### Search for a specific formation energy among crystals that contain tungsten

The question is which of 9 crystals that contain tungsten has a formation energy of −2.5112 eV/atom, within 0.0400 eV/atom. The formation energy was calculated for one candidate at a time, with LDA in VASP.

The mean nearest-neighbour distance of each candidate is known from earlier calculations and is listed below.

```
candidate,mean nearest-neighbour distance (Å)
Cu4WO4 (I4/mmm),2.000
TaWC2 (R-3m),2.182
NbWSi4 (C2/m),2.623
Ru8W (I4/mmm),2.643
NbW5 (Cmmm),2.718
TaW5 (P2/m),2.709
WO3 (P-42_1m),1.807
CuW (P4/mmm),2.594
NbWCN (Pm),2.027
```

For crystals that contain tungsten, previous results indicate that the mean nearest-neighbour distance and the formation energy tend to rise together: where the mean nearest-neighbour distance is larger, the formation energy is mostly higher as well. This informs the order of candidates.

The calculation for NbW5, the first candidate, gives −0.0531 eV/atom. Since the result is above the target, I chose a crystal with a smaller mean nearest-neighbour distance, namely WO3 (1.807 Å), which gave −2.4895 eV/atom. This is the crystal in question, and the search ends after two runs.